This section follows a search for the strain along [0001] under uniaxial stress at which the volume per atom of HfB2 (P6/mmm) equals 9.602 Å³ within 0.020 Å³, using PBEsol in GPAW. It is worth keeping in mind that the runs are limited to a fixed set of settings, namely -3, -1.5, 0, +1.5 and +3 %.

A first calculation at +3 % yields 9.958 Å³. Our current result is too high. We know from physics that stretching a crystal usually gives it more volume. This points to +1.5 % as the next setting, and the calculation gives 9.864 Å³. A linear estimate based on the last two runs places the target at roughly -2.7 %. At -3 %, the closest setting we can use, the result is 9.601 Å³. With this value inside the tolerance, the search is complete after three runs.

For reference, the runs described in this section are gathered below, listed in the order in which they were performed.

| strain (%) | volume per atom (Å³) |
|---|---|
| 3 | 9.958 |
| 1.5 | 9.864 |
| -3 | 9.601 |